## Finding the strain along [001] under uniaxial stress that gives Mn2Sb (P4/nmm) the volume per atom we want

We now use UPET and PET-OMat-S to find out at what strain along [001] under uniaxial stress the volume per atom of Mn2Sb (P4/nmm) comes to 16.64 Å³, allowing a tolerance of 0.02 Å³. Only the following settings are available for the runs: -1.5, 0, +1.5 and +3 %.

Starting at 0 %, we obtain 16.84 Å³. So far the value is too high. Since stretching a crystal usually gives it more volume, the next setting to try is −1.5 %, which gives 16.64 Å³. This is near enough to 16.64 Å³, so we stop after two runs.